The question is which of 13 crystals of space group C2/m has a formation energy of -0.413 eV/atom, within 0.050 eV/atom. It is answered by calculating the formation energy of the candidates one by one, with PBE in CP2K. The mean nearest-neighbour distance of each candidate is known from earlier calculations and is listed in the following table.

```
candidate  mean nearest-neighbour distance (Å)
Li2P3                                   2.3011
Zr4Nb2N3                                2.2338
CaHfPd4P4                               2.4191
TiIr3O8                                 1.9773
InAg7O4                                 2.1242
CoNi4Si10                               2.3308
Sn5SeS4                                 2.9313
Y2Si2O7                                 1.7562
NbP2                                    2.4701
La4B2N5                                 1.9611
Ta3VC4                                  2.1738
Ta2W3                                   2.7450
Ti3V3C2N4                               2.0391
```

From earlier results it is known that, for crystals of space group C2/m, the formation energy is mostly higher when the mean nearest-neighbour distance is larger. This rule, which is limited to crystals of space group C2/m, is followed here. First, TiIr3O8 is calculated, and a value of -1.344 eV/atom is found. This result is too low, so a crystal with a larger mean nearest-neighbour distance is chosen next: CoNi4Si10, whose mean nearest-neighbour distance is 2.3308 Å. It gives -0.347 eV/atom. A straight line through the last two results puts the target at a mean nearest-neighbour distance of about 2.3074 Å. Of the remaining candidates, Li2P3 comes nearest, with 2.3011 Å, and gives -0.368 eV/atom. Since the result is close enough to the target, -0.413 eV/atom, this crystal is taken as the answer.